On the biaxial strain in the (100) plane required for a chosen band gap in AlAgTe2 (I-42d)

The aim is to find the biaxial strain in the (100) plane at which AlAgTe2 (I-42d) has a band gap of 1.484 eV, to within 0.009 eV. Each run uses r2SCAN-L in VASP. Prior to the calculations, each structure was relaxed using HSE06. Results can be obtained at -3, -1.5, 0, +1.5 and +3 %, but not at intermediate settings.

At 0 %, the starting point, the result is 1.537 eV. The value is above the target, but the direction of change is not yet known. At −3 %, a second run gives 1.610 eV.

A linear estimate from the last two results puts the target near +2.2 %. The closest setting available, +1.5 %, gives 1.488 eV. With the target at 1.484 eV, the result falls within the tolerance. The search therefore stops.